The maximum zone-centre phonon frequency without LO shift of MgZnO2 (Pmn2_1) as a function of biaxial strain in the (001) plane: locating a target value

This protocol describes a search for the biaxial strain in the (001) plane at which the maximum zone-centre phonon frequency without LO shift of MgZnO2 (Pmn2_1) equals 576.9 cm⁻¹ within 0.7 cm⁻¹. All runs use PBEsol in VASP 6.6.1. For this question, only the settings -1, -0.5, 0, +0.5 and +1 % are open to us in the runs.

At -0.5 %, the first calculation gives 587.6 cm⁻¹. That is too high. With one run we cannot tell which way to go, so a second run is made at 0 %. It gives 584.1 cm⁻¹. A straight line through the two latest points gives about +1.03 %. We run the nearest available setting, +1 %, and get 577.1 cm⁻¹. Since this value is within the tolerance, we stop here, after three runs.